# Tuning the change in volume per atom of Ga4As3P (P3m1) by pressure

We look for the pressure that brings the change in volume per atom of Ga4As3P (P3m1) to -5.707 %, to within 0.300 %, calculating with PBE in VASP 6.6.1. Only the settings 1.5, 3, 4.5 and 6 GPa were available for the calculations.

We start at 3 GPa, which gives -4.140 %.

That is too high, and one run does not tell us which way to go, so a second run follows at 6 GPa. It gives -7.490 %.

Going by a straight line through the last two runs, the target lies at about 4.4 GPa. So the next run is at 4.5 GPa, the nearest possible setting, which gives -5.893 %.

With this result inside the tolerance, we can stop the search.